Our target is a lattice parameter a of 6.0946 Å for Pt3SeS5 (single layer), within 0.0030 Å. We vary the share of Pt replaced by Pd and calculate each setting with PET-OMAD-S+D3(BJ) in UPET 0.3.1. Runs are available at 0, 33.3, 66.7 and 100 % and at no other setting, so the answer must be one of these.

A first calculation at 0 % gives 6.1053 Å.
Our first choice is the setting at one end of the range, and the result is too high. Only one side is left to search. We continue with 33.3 %, which gives 6.0935 Å.
That value lies close enough to the target, 6.0946 Å, and we stop after two runs.
Interpolating between the runs, we would reach exactly 6.0946 Å at about 30.2 %.